### Setting the band gap of NaTaN2 (R-3m) by pressure

Sought here is the pressure at which NaTaN2 (R-3m) attains a band gap of 1.17 eV, within 0.01 eV, as calculated with LDA in GPAW. With r2SCAN, the crystal structures had been relaxed prior to the calculations reported here. Only the following settings are available for the runs: 0, 2.5, 5, 7.5 and 10 GPa.

The first run, at 0 GPa, gives 1.23 eV.
A value that is too high, from a first run at an extreme setting, leaves settings on one side only. Next in line was 2.5 GPa, which gave 1.21 eV.
From a linear estimate through the last two runs, the target lies at about 7.5 GPa. The closest setting, 7.5 GPa, gives 1.17 eV.
With this, the search is complete after three runs.